Finding the pressure at which MoSi2 (I4/mmm) reaches a given elastic constant C13

Problem: find the pressure for which the elastic constant C13 of MoSi2 (I4/mmm) equals 97.2 GPa within a tolerance of 0.9 GPa. Calculations use PET-OMAD-S in UPET 0.3.1. Consider only 0, 1.5, 3, 4.5 and 6 GPa, since runs at any other setting are not possible here.

We begin at 0 GPa and obtain 94.3 GPa.

The first value is too low, and it was obtained at an end of the range. Only one direction is left. Setting 1.5 GPa gives 98.9 GPa.

Result. Between 0 GPa and 1.5 GPa there is no further setting, and the target 97.2 GPa lies between their results. Neither is within the tolerance. The best available choice is 1.5 GPa, which gives 98.9 GPa. Interpolating linearly, the target corresponds to about 0.9 GPa.